Finding the biaxial strain in the (0001) plane that gives ZnCd4O5 (R-3m) a wanted mean nearest-neighbour distance

We want the mean nearest-neighbour distance of ZnCd4O5 (R-3m) to be 2.3018 Å, within 0.0009 Å, and vary the biaxial strain in the (0001) plane to get there. The calculations use PBEsol in VASP. The calculations are limited to -0.8, 0, +0.8 and +1.6 %, and no other settings are possible.

Starting at 0 %, the value comes out as 2.2952 Å. So far the result is too low. From physics we know that stretching a crystal usually moves its atoms apart. Following that, the next run is at +0.8 %, which gives 2.3015 Å. The result falls within the tolerance. No further runs are needed.